Setting the density of ScNi (CsCl type) through the choice of share of Sc replaced by Al

Task: find the share of Sc replaced by Al at which ScNi (CsCl type) has a density of 5.786 g/cm³ ± 0.020 g/cm³, using PET-OMAD-S in UPET. Runs can be done only at 0, 33.3, 66.7 and 100 %.

At 100 %, the first result is 6.061 g/cm³.
Since the first run, at an extreme setting, came out too high, the search can only move in one direction. 66.7 % is next and yields 5.917 g/cm³.
From a straight line through the last two points, the target lies at about 36 %. At 33.3 %, the nearest available setting, the run gives 5.779 g/cm³.
That meets the target 5.786 g/cm³ within the tolerance. Search complete after three runs.

For reference, the following table collects the runs described above in the order in which they were made.

<table>
<tr><th>share replaced (%)</th><th>density (g/cm³)</th></tr>
<tr><td>100</td><td>6.061</td></tr>
<tr><td>66.7</td><td>5.917</td></tr>
<tr><td>33.3</td><td>5.779</td></tr>
</table>